### Screening silicon-doped crystals for their maximum gap near the Fermi level

This section describes a search among 9 silicon-doped crystals for a maximum gap near the Fermi level of 0.867 eV, allowing 0.090 eV. Candidates are calculated one at a time with LDA in GPAW.

The following table gives the distance to the site's neighbours for each candidate. All values come from earlier calculations.

| candidate | crystal structure | defect | mean distance to neighbours (Å) |
|---|---|---|---|
| GaAlAs2 | P-4m2 | Si-doped, cell of 32 atoms | 2.3924 |
| Al4GaP5 | I-4 | Si-doped, cell of 30 atoms | 2.4024 |
| AlCuSe2 | I-42d | Si-doped, cell of 32 atoms | 2.4413 |
| ScAlN2 | R3m | Si-doped, cell of 28 atoms | 2.4219 |
| C | diamond | Si-doped, cell of 54 atoms | 1.7165 |
| Ge3N4 | P31c | Si-doped, cell of 28 atoms | 2.2955 |
| Ga2AsP | P-4m2 | Si-doped, cell of 32 atoms | 2.3631 |
| Al3BN4 | P-43m | Si-doped, cell of 32 atoms | 1.7733 |
| GeC7 | P-43m | Si-doped, cell of 64 atoms | 1.7509 |

The search is guided by a trend seen in earlier results for silicon-doped crystals, namely that those with a larger distance to the site's neighbours mostly have a smaller maximum gap near the Fermi level. For Si-doped GeC7, the first candidate, the calculation yields 2.362 eV. We are above the target, so a crystal with a larger distance to the site's neighbours comes next. For Si-doped Ge3N4, with 2.2955 Å, the value is 1.101 eV. Drawing a straight line through the last two results, we expect the target near a distance to the site's neighbours of 2.3966 Å. The closest remaining candidate is Si-doped GaAlAs2 (2.3924 Å), which yields 0.876 eV. This crystal therefore meets the target of 0.867 eV within the tolerance, and the search ends after three runs.